The aim is to find the pressure at which the lattice parameter a of Ga2S3 (Cc) comes to 11.0415 Å, within 0.0300 Å. Calculations with r2SCAN in the unnamed code are used for this. The runs are restricted to the settings 0, 2, 4 and 8 GPa. Intermediate values cannot be computed.

At 0 GPa, the first calculation yields 11.2553 Å.

As pressure usually shortens the lattice parameters, and the present result is too high, the setting 2 GPa lies on the appropriate side. Its run gives 11.0230 Å.

The result lies within the tolerance of the target value, so the search is complete after two runs.

For exactly 11.0415 Å, interpolation between the runs gives a setting of about 1.84 GPa.